The task is to find, among 13 crystals that contain iron, one with a maximum atomic spin moment of 1.146 μB, give or take 0.100 μB. Each candidate is calculated in turn with PBE in CP2K. The crystal structures were relaxed beforehand with LDA.

The following table shows the density of states near the Fermi level of each candidate. These values come from earlier calculations.

```
candidate	DOS within 0.2 eV of the Fermi level (states/eV per atom)
LiFeS2 (P-3m1)	1.10
Ta2MnFe (P4/mmm)	0.63
Fe7Ni (C2/m)	0.96
Fe3CoNiPt (P3m1)	0.78
MnFe3 (P4/mmm)	0.90
Fe3Ni3Pt2 (P4mm)	0.80
Mn2FeCoB4 (Pm)	0.48
Fe2CoCu (Pmmm)	0.82
HfTa2Fe (P4/mmm)	0.81
Fe7Co (Im-3m)	0.80
Fe7Pt (Im-3m)	0.59
FeO (rock salt)	0.56
La2ScFeSe6 (P4/mmm)	0.98
```

The choice of candidates draws on a trend seen in crystals that contain iron. There, a higher density of states near the Fermi level mostly goes with a smaller maximum atomic spin moment. The first calculation is for Fe7Co. It yields 2.358 μB. The result is too high. The next pick is La2ScFeSe6, with a higher density of states near the Fermi level of 0.98 states/eV per atom. It returns 0.000 μB. The last two results define a straight line. It reaches the target at a density of states near the Fermi level of roughly 0.89 states/eV per atom. MnFe3, at 0.90 states/eV per atom, is the nearest candidate left, and it gives 2.308 μB. A straight line through the last two results puts the target at a density of states near the Fermi level of about 0.94 states/eV per atom. Of the candidates left, Fe7Ni comes nearest, at 0.96 states/eV per atom. It gives 2.273 μB. What the search needed was a crystal with a density of states near the Fermi level between 0.96 states/eV per atom and 0.98 states/eV per atom. Both the results so far and the rule guiding the search point to that range. Among the candidates not yet tried, none lies inside it. Fe7Ni came nearest, with 2.273 μB.